In this example, runs with GFN1-xTB in tblite are made at different settings of biaxial strain in the (010) plane until the density of WMoSe4 (Pmmn) lies within 0.01 g/cm³ of 8.61 g/cm³. Calculations are available only at the following settings: -0.5, 0, +0.5 and +1 %.

The first run, at 0 %, gives 8.53 g/cm³. The value so far is too low. Since stretching a crystal usually lowers its density, the next setting is -0.5 %, which gives 8.60 g/cm³. The answer is therefore -0.5 %, which gives 8.60 g/cm³. The search required two runs.